Finding a crystal with a given elastic constant C33 among crystals that contain germanium

Here we search 10 crystals that contain germanium for one whose elastic constant C33 comes to 448 GPa within 9 GPa. Calculations with CHGNet 0.3.0 in the chgnet package are run for one candidate at a time. The table below lists the volume per atom for each candidate, taken from earlier calculations.

```
candidate,structure,volume per atom (Å³)
Ni3GeS4O,P-6m2,15.38
HfGeO4,I-4m2,12.61
GeO2,P4_2/mnm,9.74
V3GeS4O,P-6m2,17.49
ZnGeP2,I-42d,20.52
GeO2,rutile,9.74
Sr2MnGeO6,P-3m1,13.15
HfGeO4,R-3m,10.20
ZnGeN2,P3m1,12.01
NbGe2,P6_222,16.54
```

Earlier results for crystals that contain germanium show that those with a larger volume per atom mostly have a lower elastic constant C33. We used this to guide our choice of candidates.

1. Our first choice is HfGeO4 (R-3m), with a calculated elastic constant C33 of 216 GPa.
2. That is too low. The next candidate should have a smaller volume per atom, so we choose GeO2 (P4_2/mnm), with 9.74 Å³, and obtain 444 GPa.

This crystal fulfils the target of 448 GPa. It is the one we were looking for, found after two runs.